## InCuAu2 (P4/mmm): finding the right biaxial strain in the (001) plane for a target mean nearest-neighbour distance

So for InCuAu2 (P4/mmm), we're looking for the biaxial strain in the (001) plane where the mean nearest-neighbour distance comes out at 2.8464 Å, within 0.0007 Å. The runs are PET-MAD-S 1.6, done in UPET. Runs are possible at 0, +1, +2 and +3 %. That's the full list.

The first run is at 0 %, and it gives 2.8523 Å. Too high at the extreme setting. So we can drop that end and look only the other way. +2 % is next. The result is 2.8416 Å. Draw a straight line through the last two runs. It hits the target at about +1.1 %. The nearest setting we can use is +1 %. There we get 2.8465 Å. That is inside the tolerance. We end the search after three runs.